The task is to find the pressure that brings the minimum direct gap of AlIn4P5 (Imm2) to 1.00 eV, within 0.03 eV. Calculations with PBEsol in CP2K answer it. At present the workflow accepts just the settings 0, 2, 4, 6 and 8 GPa.

At 0 GPa, the first calculation yields 0.86 eV. At the outermost setting the first run gives a value that is too low. The remaining candidates all lie on one side, and the next run, with 4 GPa, gives 1.14 eV. By a linear estimate, the target lies at about 2.0 GPa. The run at 2 GPa, the nearest available setting, gives 1.01 eV. The result matches 1.00 eV within the tolerance, and the search stops after three runs.